Finding a target change in volume per atom among point defects in crystals that contain sulfur

Among 10 point defects in crystals that contain sulfur, we seek one whose change in volume per atom is 0.7 %, to within 0.1 %. Runs in MACE with MACE-MPA-0+D3(BJ) give the change in volume per atom candidate by candidate. The distance to the site's neighbours of each candidate is known from earlier calculations and appears below.

| candidate | crystal structure | defect | mean distance to neighbours (Å) |
|---|---|---|---|
| HfS2 | CdI2 type | Sc-doped, +3% biaxial strain in the (0001) plane, cell of 27 atoms | 2.5925 |
| Bi2S3 | R-3m | 16.7% Sb | 2.9889 |
| Sn2Se3S | P-3m1 | 8.33% Nb | 2.6264 |
| GaInS2 | P-6m2 | 25% Cd | 2.5309 |
| ZrSn2S6 | P-3m1 | Ta-doped, cell of 36 atoms | 2.4826 |
| ZrSnSe2S2 | P3m1 | 25% Cl | 2.6761 |
| Sn2SeS3 | P3m1 | Ge-doped, cell of 24 atoms | 2.5293 |
| Hf2SnSe3S3 | P3m1 | Al-doped, cell of 36 atoms | 2.4790 |
| W3MoS8 | P-6m2 | P-doped, cell of 36 atoms | 2.4147 |
| WMoTeS3 | P3m1 | Nb-doped, −1.5% biaxial strain in the (0001) plane, cell of 24 atoms | 2.5959 |

Earlier results on point defects in crystals that contain sulfur guide the selection. Where the distance to the site's neighbours is larger, the change in volume per atom is mostly larger as well.

The first calculation treats Bi2S3 with 16.7% Sb and yields 2.5 %. Since the value is too high, we choose ZrSnSe2S2 with 25% Cl, whose distance to the site's neighbours is smaller at 2.6761 Å. Its result is 0.7 %. That is within the tolerance, so this crystal is the one sought. The search stops here.